# Memo: which of the crystals of three elements meets the wanted mean nearest-neighbour distance

This memo covers a search through 10 crystals of three elements for a mean nearest-neighbour distance of 3.12 Å, with a tolerance of 0.02 Å. I run SevenNet-0 calculations in SevenNet on one candidate at a time.

I start from the mean atomic mass, which is available for all candidates:

| candidate | structure | mean atomic mass (u) |
|---|---|---|
| ScAl3N4 | P3m1 | 23 |
| Co3NiSi8 | C2/m | 38 |
| ZrZnO3 | R-3 | 41 |
| Lu2MgGa | Heusler | 111 |
| PtRhO4 | Cmmm | 60 |
| ZrNb2C3 | P-3m1 | 52 |
| Zn3CdO4 | P-43m | 47 |
| ScFeO3 | R3c | 30 |
| Si8Pb5C | R3m | 91 |
| Al2CS | R3m | 25 |

For crystals of three elements, earlier results link a higher mean atomic mass to a larger mean nearest-neighbour distance in most cases. That guided which candidate I took.

Starting with ScFeO3, I obtain a mean nearest-neighbour distance of 2.00 Å. Since the result is below the target, I picked a crystal with a higher mean atomic mass: Lu2MgGa, at 111 u. It gives 3.11 Å. That is within tolerance of the target, so this is the crystal the search was for.